Goal: an in-plane stress of -8.55 GPa (within 0.80 GPa) for SiC (P6_3mc), to be reached by adjusting the biaxial strain in the (11-20) plane. All runs used PET-OMAD-S in UPET 0.3.1. Only the settings -1.6, -0.8, +0.8 and +1.6 % were available for runs.

Run 1 was made at +0.8 % and gave 4.09 GPa.
Since the value was too high and more stretching needs more tensile stress, the setting was moved to -1.6 %. That run gave -8.79 GPa.
The result lay within the tolerance, so the search stopped there.